**Locating the biaxial strain in its plane at which MoO3 (single layer) attains a required film height**

The aim here is to find the biaxial strain in its plane for which MoO3 (single layer) has a film height of 6.32 Å, to within 0.01 Å. Calculations were carried out with VASP at the PBE level. Runs are available at -1.5, -0.75, 0, +0.75 and +1.5 % and at no other settings.

The initial setting of 0 % results in 6.38 Å. The value exceeds the target. To establish the direction of change, we ran a second calculation at +1.5 %, which yields 6.26 Å. The last two values, joined by a straight line, point to about +0.75 %. Since +0.75 % is the closest available setting, it was used next and gives 6.32 Å. With the target of 6.32 Å now matched within the tolerance, the search ends after three runs.

The table below lists all the calculations described above in the order in which they were carried out.

```
strain (%)  height (Å)
0                 6.38
1.5               6.26
0.75              6.32
```